# Crystals that contain arsenic: identification of a crystal with a specified minimum direct gap

Among 13 crystals that contain arsenic, a crystal with a minimum direct gap of 2.70 eV, within 0.08 eV, was sought. The minimum direct gap was calculated for one candidate at a time with LDA in FLEUR MaX-R8.1. Structural relaxation was carried out beforehand with PBEsol. The candidates and their known values of mean atomic mass are given in the table below.

```
candidate,mean atomic mass (u)
Al2AsP (P-4m2),40
AlIn2As2P (I-4m2),73
Al3AsP2 (P3m1),36
MgSiAs2 (I-42d),51
AlAs (Pa-3),51
GaB2SbAs2 (I-4m2),60
B6As (R-3m),20
Al4As3P (Amm2),45
CaMgAsI (Pmm2),67
RuAs2 (Pnnm),84
Al2InAs3 (Imm2),66
AlGa2As2P (I-4m2),58
Al4As3P (Pmm2),45
```

Earlier results for crystals that contain arsenic show that those with a higher mean atomic mass mostly have a smaller minimum direct gap. This trend guided the choice of candidates.

The first candidate is Al3AsP2, with a minimum direct gap of 2.28 eV. Since the value falls short of the target, B6As was taken next because of its lower mean atomic mass of 20 u. The result is 2.67 eV. With this result within the tolerance, the search is complete. It required two runs.